The question was which of 8 crystals of space group I4/mmm had a density of 4.4 g/cm³, within 0.3 g/cm³. We calculated the density one candidate at a time, with PBE in CP2K.

Each candidate came with a known mean atomic mass, shown below.

| candidate | mean atomic mass (u) |
|---|---|
| ReGe2 | 110.5 |
| Hf4WN5 | 96.8 |
| NaAgS | 54.3 |
| ScMn4Al8 | 37.0 |
| CoPd2Si6 | 48.9 |
| Sc3In2N5 | 43.5 |
| ZrPb3 | 178.2 |
| Ca2Bi | 96.4 |

The choice followed earlier results for crystals of space group I4/mmm. In these, the density was mostly higher where the mean atomic mass was higher.

A first calculation on ZrPb3 gave a density of 10.7 g/cm³. Too high. The next candidate needed a lower mean atomic mass. Hf4WN5 had 96.8 u and gave 14.3 g/cm³. This time the rule of thumb failed. Hf4WN5 was further from the target. So mean atomic mass was not all that counted, and we continued. Since the target has been exceeded, ScMn4Al8 is chosen for its lower mean atomic mass of 37.0 u, and it gives 4.3 g/cm³. That result lay within the tolerance. This was the crystal looked for, found after three runs.